# Selecting among crystals that contain chromium by band gap

Which of 15 crystals that contain chromium has a band gap of 2.3 eV, within 0.1 eV? We answer this by calculating the band gap of one candidate after another with HSE06 in the unnamed plane-wave code. All structures used here were relaxed beforehand with rVV10.

The mean atomic mass of each candidate is already known and is listed below.

| candidate | structure | mean atomic mass (u) |
|---|---|---|
| MnCrAl2Cl4O4 | Fmm2 | 31 |
| CrTe2 | CdI2 type | 102 |
| CrPS3 | C2/m | 36 |
| CrBr3 | R-3 | 73 |
| CrAlCl2O2 | Pmm2 | 30 |
| CrCu2S4 | P-42m | 44 |
| CrSe2 | P-3m1 | 70 |
| CrPS4 | C2/m | 35 |
| CrMo3O12 | Pm | 33 |
| CrCl3 | R-3 | 40 |
| CrTe2 | P-3m1 | 102 |
| CrMoO6 | Pm | 30 |
| CrWS4 | P-6m2 | 61 |
| Ti2CrSe2S4 | P3m1 | 48 |
| CrI3 | R-3 | 108 |

For crystals that contain chromium, earlier results indicate that the band gap is mostly smaller where the mean atomic mass is higher. This trend guides the search. CrPS3 is calculated first and gives a band gap of 0.0 eV. Since the result falls short of the target, the next candidate has a lower mean atomic mass. This is CrAlCl2O2 (30 u), which gives 3.6 eV. Since the result exceeds the target, the next candidate has a higher mean atomic mass. This is CrPS4 (35 u), which gives 2.0 eV. The linear estimate from the last two results places the target near a mean atomic mass of 34 u. The closest remaining candidate is CrMo3O12, at 33 u, which yields 2.3 eV. This matches the target of 2.3 eV, so the search ends with this crystal.